The aim is to find, among 11 films with (100) faces that contain oxygen, one with an ionisation energy of 8.318 eV, to within 0.090 eV. Candidates are calculated one after another with PBEsol, using VASP. From previous calculations, the band gaps of the candidates are:

| candidate | crystal structure | film | band gap (eV) |
|---|---|---|---|
| YCrO3(100) | Pnma | 11.1 Å | 0.4 |
| AlIn2Cu3O6(100) | C2/m | 10.1 Å | 0.4 |
| SiO2(100) | P2_1 | 8.7 Å | 5.2 |
| YAlO3(100) | Pnma | 10.7 Å | 3.6 |
| Al2In2S5O(100) | C2 | 13.6 Å | 0.9 |
| Ga2O3(100) | C2/m | 11.9 Å | 2.2 |
| ZnO(100) | – | 11 Å, Zn at the surface | 1.0 |
| AlGaO3(100) | C2/m | 11.8 Å | 3.2 |
| ErTaO4(100) | I-4m2 | 8.0 Å | 0.7 |
| PbHBrO(100) | Pnma | 10.9 Å | 2.7 |
| BSbO4(100) | I-4 | 4.8 Å | 3.4 |

In previous results for films with (100) faces that contain oxygen, the ionisation energy is mostly higher when the band gap is larger. That trend guides which candidate to try.

The first candidate is ErTaO4(100), with an ionisation energy of 6.021 eV. Since the value lies below the target, we take YAlO3(100), whose band gap is larger at 3.6 eV. Its result is 6.340 eV. The result is too low. We move to a crystal with a larger band gap, SiO2(100) (5.2 eV), which gives 8.287 eV. This crystal is the one that was looked for, so the search stops here.